Worked exercise: searching crystals of space group R-3m that contain sulfur for a given density

Exercise: search 10 crystals of space group R-3m that contain sulfur for a density of 4.4 g/cm³. The tolerance is 0.1 g/cm³. We calculate one candidate at a time with PBE in VASP. We already have the mean atomic mass for each crystal. It is shown in the table.

```
candidate	mean atomic mass (u)
VMo3S8	49.61
Li3SiS2	18.84
ZnS	48.72
Cd2SO	68.22
Zn2S3	45.39
Li2ScS2	24.59
BeCd2S3	55.00
Ge3Te2S	84.19
NdBi2S3	109.73
Zr3S2	67.56
```

For crystals of space group R-3m that contain sulfur, earlier results link the mean atomic mass to the density. A higher mean atomic mass mostly comes with a higher density. The search follows this trend.

The first candidate is NdBi2S3. Its density comes out as 5.5 g/cm³. The result exceeds the target. The next candidate should have a lower mean atomic mass. We take Ge3Te2S, whose mean atomic mass is 84.19 u, and obtain 5.7 g/cm³. This is unexpected. The result for Ge3Te2S is further from the target, although its mean atomic mass pointed the other way. Other factors besides the mean atomic mass must matter. We carry on. We are above the target. We therefore move to a lower mean atomic mass. The candidate Zr3S2 has 67.56 u and gives 5.8 g/cm³. The result for Zr3S2 moved away from the target. This goes against the rule of thumb. Clearly the mean atomic mass is not all that counts. We continue the search. We are above the target. We therefore move to a lower mean atomic mass. The candidate Zn2S3 has 45.39 u and gives 4.4 g/cm³. The result agrees with the target 4.4 g/cm³ within the tolerance. The search ends with this crystal after four runs.